The question is which share of Sr replaced by Ba gives SrIF (single layer) a lattice parameter a of 4.454 Å, within a tolerance of 0.010 Å. Each step is a calculation with PBEsol, carried out in the unnamed plane-wave code. Because runs can only be performed at 0, 25, 50, 75 and 100 %, the question comes down to choosing among these settings.

The search begins at 50 %, where the result is 4.326 Å.

The result lies below the target. To find out which way to go, a second run is made at 100 %, and it gives 4.449 Å. This is within the tolerance of the target value, so no further runs are needed.